On the strain along [0001] under uniaxial stress required for a given mean nearest-neighbour distance of NbMoN2 (P-3m1)

The aim was a mean nearest-neighbour distance of 2.179 Å for NbMoN2 (P-3m1), to within 0.001 Å, by adjusting the strain along [0001] under uniaxial stress. The calculations used PBE in GPAW. Please keep in mind that only -3, -2, -1 and 0 % can be computed. Intermediate settings are not accessible.

At 0 %, the calculation gives 2.196 Å.

At this point the result is too high. It is known that stretching a crystal usually moves its atoms apart, so the search moves to -2 %. This gives 2.184 Å.

Linearly, the target would be reached at about -2.8 %. The nearest setting available is -3 %, and it yields 2.179 Å.

That is close enough to the target of 2.179 Å, and the search concludes after three runs.